We look for the biaxial strain in the (0001) plane that brings the volume per atom of C (R-3m) to 9.230 Å³ within 0.050 Å³, using LDA in CP2K 2026.2. Runs are possible at -2.4, -1.2, 0, +1.2 and +2.4 %, and at no other setting.

We begin with 0 %. The result is 8.763 Å³. The current result is too low. We use the fact that stretching a crystal usually gives it more volume and choose +2.4 % as the next setting. This run gives 9.239 Å³. With this run the target 9.230 Å³ is met within the tolerance. The search is complete after two runs. An interpolation between the runs gives about +2.35 % for exactly 9.230 Å³.